Question: at which pressure does the lattice parameter a of YTaO4 (P-4m2) reach 3.5730 Å, within 0.0020 Å? Calculations with PBE in GPAW are used to answer it. Only the following settings can be checked: 0, 3, 6 and 9 GPa.

A first calculation at 6 GPa returns 3.5602 Å. At this stage the value is too low. Given that pressure usually shortens the lattice parameters, 3 GPa is the setting to try. It returns 3.5743 Å. That is within tolerance of the target, so the search stops here. For reference, interpolation gives about 3.28 GPa as the setting for exactly 3.5730 Å.